The aim was to find the biaxial strain in the (001) plane at which the density of Au (fcc) reached 19.384 g/cm³, within 0.005 g/cm³. Calculations with LDA in GPAW 26.7.0 were used. Runs were possible only at -0.8, 0, +0.8 and +1.6 %.

The search started at −0.8 %, which gave 19.431 g/cm³.

The value so far was too high. Since stretching a crystal usually lowers its density, the next run used +0.8 %, which gave 19.350 g/cm³.

From a straight line through the last two points, the target lay at about +0.13 %. A run at the nearest available setting, 0 %, returned 19.382 g/cm³.

This was within the tolerance, and the search for 19.384 g/cm³ ended after three runs.